Aim: find which of 10 crystals of space group P3m1 reaches an elastic constant C12 of 40.2 GPa, give or take 0.9 GPa. Method PET-OMAD-S, program UPET, one crystal at a time.

The mean nearest-neighbour distance of every candidate is known from earlier calculations. I list them here.

| candidate | mean nearest-neighbour distance (Å) |
|---|---|
| Al2SbAs | 2.520 |
| AlBP2 | 2.081 |
| ZrSiGeC | 2.098 |
| ZnCd2TeSe2 | 2.568 |
| AlAgS2 | 2.398 |
| Mg2BeAsP | 2.478 |
| Zn4Te3Se | 2.558 |
| NaAgCl2 | 2.751 |
| Ge11Sn | 2.477 |
| Zn5CdTe3S3 | 2.440 |

Earlier results for crystals of space group P3m1 show that those with a larger mean nearest-neighbour distance mostly have a lower elastic constant C12. I use this to choose the next candidate.

The first crystal I calculate is ZnCd2TeSe2, with an elastic constant C12 of 38.7 GPa.

Too low. I switch to a smaller mean nearest-neighbour distance, choosing Zn4Te3Se at 2.558 Å: 37.6 GPa.

The result for Zn4Te3Se moved away from the target, against the rule of thumb, so mean nearest-neighbour distance is not all that counts. I carry on. Since the value is too low, I pick Al2SbAs, whose mean nearest-neighbour distance is smaller at 2.520 Å. Result: 39.7 GPa.

This is the crystal sought. Search finished after three runs.